Selecting films with (001) faces that contain nitrogen by minimum direct gap

This entry searches 9 films with (001) faces that contain nitrogen for a minimum direct gap of 1.4 eV within 0.1 eV. Each candidate is calculated in turn with PBE in VASP 6.6.1.

The table lists the mean nearest-neighbour distance of every candidate, taken from earlier calculations.

| candidate | crystal structure | film | mean nearest-neighbour distance (Å) |
|---|---|---|---|
| Ta3N5(001) | Cmcm | 15.5 Å | 1.978 |
| Nb3N5(001) | Cmcm | 15.5 Å | 1.968 |
| ScAlGaN3(001) | – | 13 Å, Ga at the surface | 2.027 |
| AlN(001) | rock salt | 6.1 Å | 2.019 |
| TaNO(001) | P2_1/c | 7.7 Å | 1.953 |
| ScN(001) | rock salt | 4.5 Å | 2.136 |
| Si2GeN4(001) | P2_1/m | 13.6 Å | 1.735 |
| YSc4N5(001) | I4/m | 4.6 Å | 2.151 |
| LuN(001) | rock salt | 14.3 Å | 2.320 |

Within films with (001) faces that contain nitrogen, earlier data link a larger mean nearest-neighbour distance with a smaller minimum direct gap in most cases. This guides the choice, and the rule is not applied beyond films with (001) faces that contain nitrogen. The first candidate is LuN(001), with a minimum direct gap of 0.2 eV. Below target, so a smaller mean nearest-neighbour distance is needed. ScN(001), at 2.136 Å, gives 0.5 eV. This is too low, so a crystal with a smaller mean nearest-neighbour distance is next: Ta3N5(001), with 1.978 Å. It gives 1.4 eV. This matches the target of 1.4 eV within the tolerance, so the crystal is the one looked for.